## Search for the biaxial strain in the (0001) plane that gives AlGa3O6 (R3) a target minimum direct gap

The biaxial strain in the (0001) plane is to be found at which AlGa3O6 (R3) has a minimum direct gap of 4.77 eV, within 0.04 eV. Calculations are done with HSE06@PBE in GPAW. Prior to these calculations, all structures had been relaxed with r2SCAN. No settings other than 0, +1, +2 and +3 % are available for runs.

At 0 %, the first result is 5.28 eV. The result from the first run, made at one end of the settings, is too high. The search is thus confined to one side, and +2 % follows. The value obtained is 4.76 eV. This is within the tolerance of the target, and the search ends.